For YAlO3 (R-3c), the aim is to locate the biaxial strain in the (0001) plane at which the minimum direct gap equals 4.944 eV within 0.020 eV. The runs below were done with PBE in FLEUR. Structural relaxation was done separately, with PBEsol, prior to the calculations reported here. For this question the available runs cover 0, +0.75, +1.5 and +2.25 % only.

At 0 %, the starting point, the calculation yields 5.160 eV. Too high at the extreme setting, so the next run moves inward. At +1.5 % the result is 4.934 eV. This meets the target of 4.944 eV within the tolerance, and the search is complete.